For Al3Ga4InN8 (Cm), the strain along [001] under uniaxial stress is varied until the calculated minimum direct gap equals 1.61 eV within 0.01 eV. All runs use PBE in ABINIT. Calculations are available only at the settings 0, +1, +2 and +3 %.

Starting at +2 %, the calculation produces 1.67 eV. The value is above the target, and one result alone does not indicate the direction to go. A second run at 0 % gives 1.78 eV. The last two results, joined by a straight line, point to about +3.1 %. Since the nearest available setting is +3 %, the next run is made there. It gives 1.60 eV. That result is within the tolerance, and the search is complete after three runs.